We sought, among 11 arsenic-doped crystals that contain selenium, a crystal with a substitution energy of 0.80 eV, within 0.04 eV. The substitution energy was calculated for one candidate at a time with SevenNet-0+D3(BJ) in SevenNet. The following table lists, for each candidate, the change in volume per atom established in earlier calculations.

```json
[
  {"candidate": "ZrHf2Se4S2", "crystal structure": "Cm", "defect": "As-doped, cell of 27 atoms", "change in volume (%)": 0.601},
  {"candidate": "InSe", "crystal structure": "P6_3/mmc", "defect": "As-doped, cell of 32 atoms", "change in volume (%)": 0.578},
  {"candidate": "GaIn3Te2Se2", "crystal structure": "P3m1", "defect": "As-doped, cell of 32 atoms", "change in volume (%)": -0.105},
  {"candidate": "ZrHf2Se3S3", "crystal structure": "P3m1", "defect": "As-doped, cell of 36 atoms", "change in volume (%)": 1.129},
  {"candidate": "GaInTeSe", "crystal structure": "P3m1", "defect": "As-doped, cell of 32 atoms", "change in volume (%)": -1.124},
  {"candidate": "WTeSe", "crystal structure": "P6_3mc", "defect": "As-doped, cell of 24 atoms", "change in volume (%)": 0.021},
  {"candidate": "Sb2TeSe2", "crystal structure": "R3m", "defect": "As-doped, cell of 35 atoms", "change in volume (%)": -0.578},
  {"candidate": "Sb4Se3S3", "crystal structure": "Pm", "defect": "As-doped, cell of 40 atoms", "change in volume (%)": 0.659},
  {"candidate": "Cd2SeS", "crystal structure": "Pm", "defect": "As-doped, cell of 32 atoms", "change in volume (%)": 0.178},
  {"candidate": "W3MoSe3S5", "crystal structure": "P3m1", "defect": "As-doped, cell of 36 atoms", "change in volume (%)": 0.359},
  {"candidate": "Sb4Te5Se", "crystal structure": "R3m", "defect": "As-doped, cell of 40 atoms", "change in volume (%)": -0.460}
]
```

Earlier results for arsenic-doped crystals that contain selenium show that those with a larger change in volume per atom mostly have a higher substitution energy, and this trend was used to guide the choice of candidates.

Starting with As-doped W3MoSe3S5, the calculated substitution energy is 0.91 eV.

As the result exceeds the target, we turned to As-doped Cd2SeS, whose change in volume per atom is smaller (0.178 %). The calculated value is 1.57 eV.

For As-doped Cd2SeS, the value departs from the target instead of approaching it. The change in volume per atom alone therefore does not account for the trend. Being above the target, this result points to a smaller change in volume per atom. As-doped Sb2TeSe2, with -0.578 %, was therefore calculated next and gives 0.69 eV.

Joining the last two points by a straight line suggests a change in volume per atom of roughly -0.483 %. We therefore calculated As-doped Sb4Te5Se (-0.460 %), the closest of those left, obtaining 0.66 eV.

The calculation for As-doped Sb4Te5Se runs counter to the rule of thumb, indicating that factors other than the change in volume per atom also play a role. Being below the target, this result points to a larger change in volume per atom. As-doped GaIn3Te2Se2, with -0.105 %, was therefore calculated next and gives 0.80 eV.

Its value matches the target of 0.80 eV within the tolerance, so this is the crystal being looked for.